Goal: among 11 crystals that contain carbon, find one whose density of states near the Fermi level is 0.265 states/eV per atom within 0.006 states/eV per atom. Method: LDA calculations in SIESTA, one candidate after another. All structures had first been relaxed with rev-vdW-DF2. The properties were then calculated with another method. The table below lists the mean atomic mass of each candidate, which is already known.

```
candidate,structure,mean atomic mass (u)
GePb4C3,P3m1,117.18
MgTl2C2,P-3m1,91.42
GeSn4C3,P3m1,72.94
Si5SnC4,R3m,30.72
Si3PbC6,R3m,36.35
Si3SnC6,R3m,27.50
Si3GeC6,R3m,22.90
Si4GeC3,P3m1,27.63
GePb2C3,P3m1,87.18
HfSi4SnC4,R3m,45.76
TaSi2C3,P3m1,45.53
```

Earlier results for crystals that contain carbon show that those with a higher mean atomic mass mostly have a higher density of states near the Fermi level. This rule guides the choice of the next candidate. Starting with Si3SnC6, we obtain 0.208 states/eV per atom. The value is short of the target, so a crystal with a higher mean atomic mass comes next. For HfSi4SnC4, with 45.76 u, the result is 0.267 states/eV per atom. This matches the target of 0.265 states/eV per atom within the tolerance, so this crystal is the one we are looking for.